Search over the biaxial strain in the (100) plane for a specified volume per atom in BaSrTi2O6 (P4/mmm)

At what biaxial strain in the (100) plane does the volume per atom of BaSrTi2O6 (P4/mmm) reach 12.73 Å³, to within 0.02 Å³? This is answered with a series of rigid-ion Morse calculations in LAMMPS 22 Jul 2025. The workflow supports runs at the following settings only: -1.2, 0, +1.2 and +2.4 %.

The first run, at 0 %, gives 12.45 Å³. Because stretching a crystal usually gives it more volume and the current value is too low, the workflow selects +1.2 % as the next setting. It returns 12.59 Å³. A linear estimate from the last two results puts the target at roughly +2.4 %, so the next run is at +2.4 %. It gives 12.74 Å³. This lies within the tolerance, so the search ends.